### Searching crystals of three elements for a target mean nearest-neighbour distance

We look among 13 crystals of three elements for a mean nearest-neighbour distance of 3.58 Å, within 0.03 Å. The mean nearest-neighbour distance is computed for a single candidate at a time, using PET-MAD-S 1.6+D3(BJ) in UPET. For each candidate, the table shows its known mean atomic mass.

| candidate | structure | mean atomic mass (u) |
|---|---|---|
| NaScO2 | R-3m | 25.0 |
| BaSrF4 | P4/mmm | 50.2 |
| LiNbO3 | R3c | 29.6 |
| Ca2NF | P-3m1 | 28.3 |
| CdHgS2 | P-4m2 | 94.3 |
| MgNb2S4 | Pnnm | 48.3 |
| Cd4HgS5 | Imm2 | 81.1 |
| ZrSeS | C2/m | 67.4 |
| In5As3P2 | Imm2 | 86.1 |
| Ba2AgSb | Heusler | 126.1 |
| SrHfO3 | I4/mcm | 62.8 |
| SiPbO3 | Amm2 | 56.7 |
| ZnGeBr6 | R3 | 77.2 |

The choice follows a trend seen in earlier results for crystals of three elements. In these crystals, the mean nearest-neighbour distance mostly rises with the mean atomic mass. A higher mean atomic mass usually means a larger mean nearest-neighbour distance.

The first candidate is Cd4HgS5. Its mean nearest-neighbour distance comes out at 2.53 Å. To bring the value up, we need a higher mean atomic mass. Ba2AgSb has 126.1 u and gives 3.58 Å. This is the crystal the search was looking for.